Which pressure gives Ni2SiGe (P2_1/m) the mean nearest-neighbour distance we want

What pressure puts the mean nearest-neighbour distance of Ni2SiGe (P2_1/m) at 2.303 Å? Within 0.001 Å is good enough. We try settings one by one with PBE in VASP 6.6.1. The choices are 0, 2, 4, 6 and 8 GPa. Those are the only settings we can run.

First run: 0 GPa. Result: 2.317 Å.

The last value was too high. We know pressure usually brings the atoms closer together. That tells us the side to search. 4 GPa is next, and it gives 2.303 Å.

That is inside the tolerance. We end the search after two runs.